The question is which pressure brings the lattice parameter a of Sr2ZrTiO6 (P4/mmm) to 5.67 Å within 0.01 Å. I calculate this with PET-OMat-S in UPET 0.3.1. Only the settings 0, 5, 10 and 15 GPa can be calculated here.

My first run is at 0 GPa and yields 5.73 Å.
The value so far is too high. Since pressure usually shortens the lattice parameters, I moved to 10 GPa, which gave 5.62 Å.
Drawing a straight line through the last two results, I expect the target at about 5.5 GPa. At 5 GPa, the nearest setting, I get 5.67 Å.
This result is within the tolerance, which ends the search after three runs.